Using rev-vdW-DF2 in VASP 6.6.1, we searched for the strain along [0001] under uniaxial stress at which the transverse strain of ScNi6AsP3 (P-6m2) equalled -0.7 % within 0.1 %. Calculations were limited to the settings -2.4, -1.2, +1.2 and +2.4 %.

Starting at -2.4 %, we found 0.9 %. Given a value that was too high, and given that a crystal that is stretched in one direction usually shrinks across it, the search moved to +1.2 %. The calculation returned -0.4 %. According to a straight line through the two latest points, the target lay near +2.0 %. A run at +2.4 %, as close to this as possible, gave -0.7 %. The result was close enough to -0.7 %, within the tolerance, and the search stopped here.